Searching among crystals that contain germanium for a crystal with a target effective electron mass

Target: an effective electron mass of 0.811 mₑ, within 0.030 mₑ, among 10 crystals that contain germanium. Method: PBE in ABINIT, one candidate per run. For each candidate, the table lists the minimum direct gap obtained in earlier calculations.

```
candidate         structure  minimum direct gap (eV)
TiNiGe         half-Heusler                     1.36
ZrGeO4                P-4m2                     1.01
Si5GeN8                  Pm                     4.06
TiGeO3     cubic perovskite                     2.16
ZrGeO4               P4/nbm                     3.56
HfSi2GeO8             I-4m2                     1.28
CaMgGe2O6               R-3                     3.91
Ge3Sn3N8                 Pm                     0.57
GeC2O6                   C2                     4.53
ZrTiGe2O6              P4mm                     2.87
```

For crystals that contain germanium, earlier results suggest that the minimum direct gap and the effective electron mass mostly rise together. Candidates with a larger minimum direct gap are therefore expected to have a larger effective electron mass.

1. We start with TiGeO3. Its effective electron mass comes out as 0.286 mₑ.
2. The value is too low. We move to a larger minimum direct gap and take GeC2O6 (4.53 eV), which gives 0.795 mₑ.

This meets the target: GeC2O6 gives 0.795 mₑ. In all, two runs were needed.